Search among 13 crystals of the CdI2 type for a density of 3.102 g/cm³, within 0.500 g/cm³. Each density is calculated separately, with PBE in the unnamed plane-wave code.

The mean atomic mass is known for all of them. It is listed below.

| candidate | mean atomic mass (u) |
|---|---|
| LiHg2 | 136.04 |
| Cd2O | 80.27 |
| CdF2 | 50.14 |
| Na2Hg | 82.19 |
| CdW2 | 160.03 |
| TaHg2 | 194.04 |
| In2Ge | 100.76 |
| ScTa2 | 135.62 |
| TeS2 | 63.91 |
| TiTe2 | 101.02 |
| Na2Bi | 84.99 |
| Zr2B | 64.42 |
| RbSi2 | 47.21 |

The choice rests on earlier results for crystals of the CdI2 type. In these, the mean atomic mass and the density mostly rise together.

Start with CdF2. Result: 4.599 g/cm³. The result is above the target. So the next pick is RbSi2, with a lower mean atomic mass of 47.21 u. It gives 2.844 g/cm³. This crystal matches the target 3.102 g/cm³. The search stops after two runs.